Which of 13 crystals that contain zinc has a maximum zone-centre phonon frequency without LO shift of 509 cm⁻¹, within 20 cm⁻¹? To answer this, SevenNet-0 calculations in SevenNet were run for one candidate at a time.

Earlier calculations had already given the volume per atom for every candidate. These values are shown in the table.

| candidate | structure | volume per atom (Å³) |
|---|---|---|
| ZnSn3Te4 | Pm-3m | 30.476 |
| Zn2CdCuO4 | Pm | 13.295 |
| ZnCdSi2O6 | C2/c | 11.829 |
| MgZn2CdS4 | P3m1 | 22.379 |
| EuZnAlP2 | P2_1/m | 20.260 |
| Zn3HgSe2S2 | P3m1 | 23.602 |
| ZnCu5O6 | P-3m1 | 9.666 |
| Mg3Zn2CdS6 | Pm | 22.600 |
| Zn3Sn2O5 | R3m | 14.988 |
| Mg3Zn2CdO6 | Cm | 13.023 |
| Zn2PCl | P-4m2 | 24.856 |
| Zn2Al2O5 | P6_3/mmc | 10.576 |
| TaMnZnAl9 | P-6m2 | 16.324 |

Earlier results for crystals that contain zinc showed that those with a larger volume per atom mostly had a lower maximum zone-centre phonon frequency without LO shift. This trend guided the choice of candidates.

The search began with Mg3Zn2CdO6, which gave 558 cm⁻¹.

Above target, so the search moved to a larger volume per atom: Zn3Sn2O5 (14.988 Å³) gave 500 cm⁻¹.

This was the crystal sought, and the search for 509 cm⁻¹ ended after two runs.